The question addressed is at which share of Te replaced by Se the volume per atom of AgSbTe2 (P4/mmm) reaches 26.0 Å³, within 0.2 Å³. This is answered by r2SCAN calculations in VASP 6.6.1. Only the settings 0, 25, 50, 75 and 100 % are available for the runs.

A first run was made at 100 %, giving 23.5 Å³. As the value from the first run, made at the edge of the available settings, was too low, only settings on one side are left to be considered. The run with 75 % gives 24.6 Å³.

The linear estimate based on the last two runs is about 43 %. Since 50 % is the nearest available setting, it was chosen, giving 25.9 Å³. As the target is reached within the tolerance, the search is stopped. Three runs were made in all.